The aim here is to find the strain along [110] under uniaxial stress at which HgTe (zinc blende) attains a transverse strain of 0.294 %, to within 0.050 %. The transverse strain is computed with PBE in VASP 6.6.1. Calculations are available only at the following settings: -1.6, -0.8, +0.8 and +1.6 %.

The first run, at -1.6 %, gives 0.524 %.

The current value is too high, and the physics offers a clear guide here: a crystal that is stretched in one direction usually shrinks across it. Following this, the search turns to -0.8 %, where the value is 0.267 %.

This meets the target of 0.294 % within the tolerance, which concludes the search after two runs.